**KF (rock salt): pressure needed for a given volume per atom**

For KF (rock salt), the question is which pressure gives a volume per atom of 18.90 Å³ within 0.20 Å³. Each run is a PET-MAD-S 1.6 calculation in UPET 0.3.1. The entries for this crystal cover 0, 4, 8 and 12 GPa and no other settings.

Starting at 8 GPa, the run gives 16.12 Å³.

The last result is too low. As pressure lowers the volume per atom, the next candidate is 0 GPa, whose run gives 18.83 Å³.

The result meets the target of 18.90 Å³ within the tolerance. The search is complete.